## Which pressure brings the density of HfPbSO2 (P4/mmm) to a set value?

We look for the pressure that brings the density of HfPbSO2 (P4/mmm) to 9.7 g/cm³, with a tolerance of 0.1 g/cm³. Each run uses PET-OMAD-S in UPET. Only the settings 0, 5, 10 and 15 GPa are available for runs.

At 0 GPa, the first calculation yields 8.8 g/cm³. The current value is too low. From physics we know that pressure raises the density, so 5 GPa is the sensible next choice. It yields 9.1 g/cm³. A linear estimate from the last two runs points to about 15.0 GPa. You take the closest setting, 15 GPa, and get 9.7 g/cm³. That meets the target within the tolerance. The search ends here, after three runs.